# Selecting from crystals that contain zinc by effective hole mass

Target: effective hole mass of 1.0 mₑ ± 0.1 mₑ among 12 crystals that contain zinc. Candidates are calculated one by one with PBE+D3 in CP2K 2026.2. Each candidate's band gap is already known from earlier calculations, as listed below.

```
candidate,band gap (eV)
Zn4TeSe2S (P3m1),0.384
MgZnBr4 (Cmmm),1.883
Zn3Bi2S2Cl8 (C2/m),2.543
ZnCdSn2O6 (R3),0.945
Zn2TeSe (P3m1),0.509
ZnSn3O4 (Amm2),0.919
Zn5SnS6 (P3m1),0.424
MgZnSe2 (Cm),1.724
Zn6TeSe3S2 (C2),1.308
Zn5PbS6 (P3m1),0.599
MgZn2Cd3O6 (Cm),0.327
Ba3Zn3As2TeO14 (P321),2.055
```

Among crystals that contain zinc, a larger band gap has mostly gone with a larger effective hole mass in earlier results. The search uses this to pick candidates. MgZnSe2 is calculated first and gives 0.4 mₑ. Too low. Ba3Zn3As2TeO14, whose band gap is 2.055 eV, is larger in band gap and gives 3.9 mₑ. A straight line through the last two results puts the target at a band gap of about 1.781 eV. Nearest remaining: MgZnBr4 (1.883 eV), which gives 1.2 mₑ. Outcome of the search: no match. By the guiding rule and the data, the wanted band gap lies between 1.724 eV and 1.883 eV, and no untried candidate has a value between these two. Runs made: three runs. Closest value: 1.2 mₑ, for MgZnBr4.